**Picking a crystal from crystals of space group R3 by its volume per atom**

This page records a search among 11 crystals of space group R3 for a volume per atom of 11.22 Å³ (tolerance 0.20 Å³). Calculations were done one by one with RPBE in SIESTA 5.4.2. I had the mean atomic mass for every candidate beforehand. Here it is:

| candidate | mean atomic mass (u) |
|---|---|
| Al2GaInO6 | 33.5 |
| LaSc3O6 | 37.0 |
| TaNbAg2O6 | 58.6 |
| Ni3RuSn4 | 94.0 |
| Si7Sn | 39.4 |
| Na2TaNbO6 | 41.6 |
| Sc3AlO6 | 25.8 |
| Sc2AlInO6 | 32.8 |
| LaSc2AlO6 | 35.2 |
| Sc3InO6 | 34.6 |
| KNaNb2O6 | 34.4 |

Earlier results for crystals of space group R3 show that those with a higher mean atomic mass mostly have a larger volume per atom. I used this to guide the choice.

For Sc3InO6, the first one I calculated, the volume per atom is 12.60 Å³. Since the result is above the target, I picked Sc2AlInO6, with a lower mean atomic mass of 32.8 u. Its result is 11.71 Å³. To bring the value down I chose Sc3AlO6, with a lower mean atomic mass (25.8 u). It gives 11.27 Å³. This crystal is the match, and the search is finished after three runs.